Among 9 films that contain indium, we look for one with a surface energy of 0.600 J/m², to within 0.010 J/m². Calculations use MACE-MPA-0+D3(BJ) in MACE, one candidate per run. The table below lists the mean nearest-neighbour distance for each candidate, taken from earlier calculations.

```
candidate         crystal structure    film  mean nearest-neighbour distance (Å)
GaInSb2(100)                 Pmn2_1   6.6 Å                               2.6872
GaInO3(10-10)              P6_3/mmc  11.5 Å                               1.9860
Al2GaIn2As5(010)                 Cm   4.1 Å                               2.4750
In5Sb2As3(100)                I-4m2   8.9 Å                               2.6958
In2AsP(11-20)                  P3m1   4.3 Å                               2.5252
In5SbAs2P2(100)                Imm2   8.7 Å                               2.5937
Al2InSbAs2(100)                Imm2   8.4 Å                               2.5088
In4AsP3(11-20)                  R3m   6.3 Å                               2.5402
Al4InSb4P(100)                  I-4  19.2 Å                               2.5470
```

Among films that contain indium, a larger mean nearest-neighbour distance has mostly gone with a lower surface energy in earlier results, and this guides which candidate we try.

The calculation for Al4InSb4P(100), our first candidate, gives a surface energy of 0.935 J/m².

The value is above the target. A larger mean nearest-neighbour distance is therefore sought, and In5Sb2As3(100) (2.6958 Å) is calculated next, giving 0.604 J/m².

The result is close enough to 0.600 J/m², so we have found the crystal we were after.